## Determination of the strain along [001] under uniaxial stress that yields a prescribed volume per atom in VWN2 (Pmm2)

A sequence of runs with PBE+rVV10L in VASP 6.6.1 is carried out to identify the strain along [001] under uniaxial stress at which the volume per atom of VWN2 (Pmm2) equals 9.34 Å³ within 0.01 Å³. The settings considered here are restricted to -2.4, -1.6, -0.8 and 0 %.

At 0 %, a value of 9.48 Å³ is obtained. It is known that stretching a crystal usually gives it more volume. With the current value too high, the calculation was therefore repeated at -1.6 %, which yielded 9.39 Å³.

A straight line through the last two runs reaches the target at about -2.49 %. The nearest available setting, -2.4 %, gives 9.34 Å³. The target is thus reached within the tolerance, and the search was completed after three runs.